Which of the films that contain germanium has the wanted work function

The question is which of the 16 films that contain germanium reaches a work function of 3.63 eV within 0.04 eV. Each candidate gets its own calculation with PBE in Quantum ESPRESSO 7.5. The candidates and their mean nearest-neighbour distances from earlier calculations are listed in the table.

```
candidate         crystal structure                     film  mean nearest-neighbour distance (Å)
PtIrGe2(010)                 Pmc2_1                   18.8 Å                                2.472
Au2Ge2Te5(11-20)              P-3m1                    4.2 Å                                2.716
Ge2Sn3(110)                       –  10 Å, Ge at the surface                                2.874
Ti2SiGe(100)                   C2/m                   11.1 Å                                2.628
Rh3SiGe2(001)                     –  10 Å, Si at the surface                                2.408
CoCuSiGe(010)                Pmn2_1                   16.9 Å                                2.338
MoSiGe(110)                    I4mm                    9.3 Å                                2.565
CoNiSiGe(010)                Pmn2_1                   15.9 Å                                2.315
Ge3C(11-20)                     R3m                    5.5 Å                                2.105
SrZrAl2Ge2(010)                Imm2                    6.4 Å                                2.661
SrNi2Ge2(100)                I4/mmm                    8.4 Å                                2.488
LaRhGe3(100)                   I4mm                    8.9 Å                                2.598
GePb(110)               zinc blende                   13.6 Å                                2.783
AlNi3Ge2(001)                     –   9 Å, Al at the surface                                2.349
PdGe(001)                      Pnma                   12.7 Å                                2.523
NiPtSiGe(010)                P2_1/m                    7.2 Å                                2.331
```

In films that contain germanium, mean nearest-neighbour distance and work function mostly move in opposite directions, according to earlier results. So a larger mean nearest-neighbour distance points to a smaller work function. This guides the choice.

The first calculation, for Ge3C(11-20), gives 4.61 eV.

Since this exceeds the target, the search moves to a larger mean nearest-neighbour distance. Ti2SiGe(100) has 2.628 Å and gives 3.66 eV.

Its value meets the target of 3.63 eV. This is the crystal that was looked for.